### Finding a crystal with a target elastic constant C44 among crystals of four elements

Which of 12 crystals of four elements has an elastic constant C44 of 98.57 GPa, within 4.00 GPa? We calculate the elastic constant C44 one candidate at a time with PET-OMAD-S in UPET. The table lists the mean nearest-neighbour distance for each candidate, taken from earlier calculations.

| candidate | structure | mean nearest-neighbour distance (Å) |
|---|---|---|
| Mg2GeSnP4 | I-4 | 2.41 |
| Li2CdSiTe4 | I-4 | 2.61 |
| Zr2VCN2 | I4mm | 2.12 |
| Ga3BiSbP | P3m1 | 2.52 |
| B3SbAsP | P3m1 | 2.04 |
| Nb2WCN2 | P3m1 | 2.19 |
| Ca6Sb3Br2Cl | P31m | 2.92 |
| Ti2Ta2NbSi5 | R3m | 2.53 |
| Ga7Sb3AsP3 | R3 | 2.43 |
| Mg3Pb3SeS5 | P3m1 | 2.74 |
| Ag6SbPS6 | R3 | 2.36 |
| TaNbWC3 | I4mm | 2.18 |

For crystals of four elements, earlier results link a larger mean nearest-neighbour distance to a lower elastic constant C44 in most cases. Candidates are picked with this in mind.

We begin with Ag6SbPS6, which gives 8.10 GPa.

The value is short of the target, so we pick Zr2VCN2, whose mean nearest-neighbour distance is smaller at 2.12 Å. The calculation gives 105.48 GPa.

A straight line through the last two results puts the target at a mean nearest-neighbour distance of about 2.14 Å. Of the remaining candidates, TaNbWC3 comes nearest (2.18 Å), and it gives 101.94 GPa.

This crystal falls within the tolerance and is therefore the match. The search took three runs.